Finding the biaxial strain in the (0001) plane that gives BiBr3 (P6_322) its desired volume per atom

The aim here is to find the biaxial strain in the (0001) plane at which BiBr3 (P6_322) attains a volume per atom of 33.6 Å³, to within 0.1 Å³. The answer comes from calculations with r2SCAN+D3(BJ), run in GPAW 26.7.0. Within this study, a crystal can be computed at -4.5, -3, -1.5 and 0 % only.

The first run, at -3 %, gives 32.7 Å³. It is well established that stretching a crystal usually gives it more volume. As the current result was too low, the setting 0 % was the sensible next choice, and it returned 33.6 Å³. The value is acceptably close to 33.6 Å³, and no further runs are required.